Question: at which strain along [110] under uniaxial stress does the volume per atom of CdHgS2 (P-4m2) reach 26.692 Å³, within 0.008 Å³? The answer is obtained from MACE-MPA-0 calculations in MACE. Calculations are available only at -2, -1, 0, +1 and +2 %.

The first run, at 0 %, gives 26.712 Å³. The result is too high. The next setting, -2 %, was taken on the side indicated by the fact that stretching a crystal usually gives it more volume. It gave 26.633 Å³. Since the results at -2 % and 0 % bracket the target, -1 % is tried next and gives 26.674 Å³. Neither -1 % nor 0 % gives a result within the tolerance, although the target 26.692 Å³ lies between their results and no setting lies between them. The better of the two is -1 %, at 26.674 Å³. The linear estimate for the target is about -0.5 %.

The following table lists all runs, ordered by time of execution.

```
strain (%)  volume per atom (Å³)
0                         26.712
-2                        26.633
-1                        26.674
```